Which of 13 crystals of space group P3m1 reaches a minimum direct gap of 0.27 eV, within 0.05 eV? To answer this, I computed the minimum direct gap of one candidate at a time with LDA in SIESTA. Before these calculations, I had relaxed all structures with PBE.

The mean atomic mass of each candidate is already known and is listed in the table below.

| candidate | mean atomic mass (u) |
|---|---|
| CsLiS2 | 51 |
| AlGa2As3 | 65 |
| ScAl3B2N6 | 19 |
| NaLiS2 | 24 |
| MgZn5O6 | 37 |
| RbLiS2 | 39 |
| Al2Ga3In3P8 | 53 |
| Al2GaSb3 | 81 |
| MgZnSeS | 50 |
| HfSi4C5 | 35 |
| Al6Sb2As3P | 55 |
| AlGaIn2N4 | 48 |
| KLiS2 | 28 |

The choice of candidates was guided by earlier results for crystals of space group P3m1, in which a higher mean atomic mass was mostly accompanied by a smaller minimum direct gap. I began with KLiS2 and found a minimum direct gap of 0.95 eV. The value exceeds the target. I therefore chose a candidate with a higher mean atomic mass, namely AlGaIn2N4 (48 u), and obtained 0.50 eV. A linear estimate from the last two results places the target near a mean atomic mass of 58 u. The nearest remaining candidate is Al6Sb2As3P, with 55 u, which gave 0.32 eV. This matches the target of 0.27 eV within the tolerance, so the search ended here after three runs.